At which strain along [001] under uniaxial stress does CsSnI3 (cubic perovskite) reach a volume per atom of 49.0 Å³, within 0.1 Å³? We answer that by running r2SCAN calculations in VASP. The runs are limited to -2, -1, 0, +1 and +2 %, with nothing in between.

Our first run is at 0 %, and it comes out at 48.7 Å³. So far the result is too low. The physics helps here: stretching a crystal usually gives it more volume. Following that, we pick +1 %, which comes out at 49.0 Å³. This is close enough to 49.0 Å³, within the tolerance, so the search is done after two runs.